We look for the pressure that brings the mean nearest-neighbour distance of CaTi2PbO6 (P4/mmm) to 2.0721 Å, allowing a tolerance of 0.0010 Å. The calculations use PBEsol in VASP. Calculations are available only at 0, 2, 4 and 8 GPa, so the answer has to be one of these settings.

At 0 GPa, the starting point, the result is 2.0999 Å. With the value too high, the relevant fact is that pressure usually brings the atoms closer together. Accordingly the next run uses 4 GPa, giving 2.0856 Å.

A linear estimate based on the last two results gives about 7.8 GPa. The closest setting available is 8 GPa, and there the result is 2.0726 Å. That is close enough to 2.0721 Å, and the search stops after three runs.

For reference, the table below gathers all the runs, in the order in which they were made.

```
pressure (GPa),mean nearest-neighbour distance (Å)
0,2.0999
4,2.0856
8,2.0726
```